### Biaxial strain in the plane normal to [111] required for a given shortest interatomic distance of BaS (rock salt)

This section determines the biaxial strain in the plane normal to [111] for which the shortest interatomic distance of BaS (rock salt) is 3.151 Å within 0.002 Å. All runs use PBEsol in the unnamed plane-wave code. Runs are available at -2.08, -1.25, 0, +1.67 and +2.08 % and at no intermediate or further settings.

A first run at 0 % results in 3.166 Å.

Because stretching a crystal usually moves its atoms apart, a value that is too high indicates which side to search. The next setting was -1.25 %, and the result was 3.152 Å. This is within the tolerance, so the search ends after two runs.